The task is to pick, from 13 crystals that contain oxygen, one with a band gap of 3.3 eV, allowing 0.2 eV either way. The band gap of each candidate is calculated with AM05 in SIESTA, one at a time.

Earlier calculations already give the mean nearest-neighbour distance of each candidate, as listed in the following table.

```
candidate  structure  mean nearest-neighbour distance (Å)
MgO         P6_3/mmc                                2.036
Zr2HfGeO8         Cm                                1.992
Al2O3           C2/m                                1.799
LaNbSn2O6       C2/m                                2.093
CdO        rock salt                                2.356
AlGaO3           R3c                                1.894
TaAsO         P2_1/c                                2.205
Rb2S3N2O3         Pm                                1.756
In4SeSO4       P-6m2                                2.335
Ca3SiO          Imma                                2.498
Na2MoO4       spinel                                1.965
CO2           P6_222                                1.396
K2LiOs2O6        R-3                                2.142
```

A useful guide here comes from earlier results for crystals that contain oxygen. In these, a larger mean nearest-neighbour distance is mostly found together with a smaller band gap, and we chose candidates accordingly.

The calculation for Al2O3, the first candidate, gives 4.4 eV.

The result is above the target. Following the rule of thumb, we turn to a larger mean nearest-neighbour distance and try Na2MoO4 (1.965 Å), which gives 4.3 eV.

That is too high. The next candidate should have a larger mean nearest-neighbour distance, so we choose LaNbSn2O6, with 2.093 Å, and obtain 1.6 eV.

If the result changes linearly with the mean nearest-neighbour distance through the last two points, the target lies at about 2.012 Å. We therefore take Zr2HfGeO8, whose mean nearest-neighbour distance of 1.992 Å is the closest left, and get 3.3 eV.

The crystal Zr2HfGeO8 meets the target with 3.3 eV, after four runs.